Search for a specific formation energy among crystals of space group Pmm2 that contain bismuth

To find a formation energy of 0.0846 eV/atom, within 0.0100 eV/atom, among 8 crystals of space group Pmm2 that contain bismuth, I ran r2SCAN calculations in GPAW for one candidate after another. Listed here is the volume per atom of each candidate, as obtained in earlier calculations.

| candidate | volume per atom (Å³) |
|---|---|
| GaCu6Bi | 14.2 |
| AlGaBiAs | 27.2 |
| Ni6Sn2BiSb | 15.7 |
| InCu6Bi | 14.9 |
| TaNb3Bi2As2 | 20.3 |
| Ga4BiAs3 | 24.9 |
| In2Ni6BiSb | 15.8 |
| GaInBiAs | 30.0 |

For crystals of space group Pmm2 that contain bismuth, previous results indicate that the volume per atom and the formation energy tend to move in opposite directions: where the volume per atom is larger, the formation energy is mostly lower. This informs the order of candidates.

For the first candidate, Ni6Sn2BiSb, the formation energy comes out as -0.0264 eV/atom. Since the result is below the target, I chose a crystal with a smaller volume per atom, namely GaCu6Bi (14.2 Å³), which gave 0.0815 eV/atom. The result agrees with 0.0846 eV/atom, which identifies this crystal as the one sought.